Searching single layers that contain bromine for a chosen ionisation energy

This search goes through 10 single layers that contain bromine to find one whose ionisation energy is 5.3 eV, within 0.1 eV. Candidates are run one at a time with PBE+D3(BJ) in the unnamed plane-wave code.

For each candidate, the mean nearest-neighbour distance is already available from earlier calculations. The values are as follows.

| candidate | mean nearest-neighbour distance (Å) |
|---|---|
| NaLiNb2Br12 | 2.552 |
| CrBr2 | 2.529 |
| AlBr3 | 2.512 |
| HfBrN | 2.334 |
| IrBr3 | 2.500 |
| Nb2SeS3Br4 | 2.430 |
| AuBr | 2.498 |
| CdBr2 | 2.799 |
| LiBiBr2Cl2 | 2.672 |
| CaCdBr4 | 2.826 |

In earlier results for single layers that contain bromine, the ionisation energy has mostly been higher where the mean nearest-neighbour distance is larger, so the mean nearest-neighbour distance serves as a guide for picking candidates.

We start with CdBr2, which gives 7.2 eV. Since the value is too high, we pick AuBr, whose mean nearest-neighbour distance is smaller at 2.498 Å. The calculation gives 5.3 eV. This is the crystal the search was looking for.